## Locating the pressure that gives GaIn3Se2S2 (P3m1) a chosen density

For GaIn3Se2S2 (P3m1), the question is which pressure gives a density of 5.389 g/cm³, to within 0.040 g/cm³. It is answered with PBE+D3(BJ) calculations in the unnamed plane-wave code. The choice of setting is confined to 0, 1.5, 3 and 6 GPa.

First run: 4.979 g/cm³ at 0 GPa. Current value: too low. As pressure raises the density, the search turns to 3 GPa, which returns 5.392 g/cm³. That meets the target of 5.389 g/cm³ within the tolerance, and the search stops after two runs.